The strain along [001] under uniaxial stress at which Ga5InAs3P3 (Pm) reaches a target volume per atom

For Ga5InAs3P3 (Pm), the strain along [001] under uniaxial stress is to be found at which the volume per atom comes to 23.48 Å³ ± 0.02 Å³. Each setting is calculated with GFN1-xTB in tblite 0.8.0. Calculations are available only at the following settings: 0, +1, +2 and +3 %.

The first run, at +1 %, gives 23.54 Å³. The present result is too high, and stretching a crystal usually gives it more volume. This points to 0 % as the next setting. There the value comes out at 23.44 Å³. Settings 0 % and +1 % are adjacent, and their results enclose the target of 23.48 Å³. Both miss it by more than the tolerance. The best available choice is 0 %, which gives 23.44 Å³. A straight line between the two points crosses the target near +0.4 %.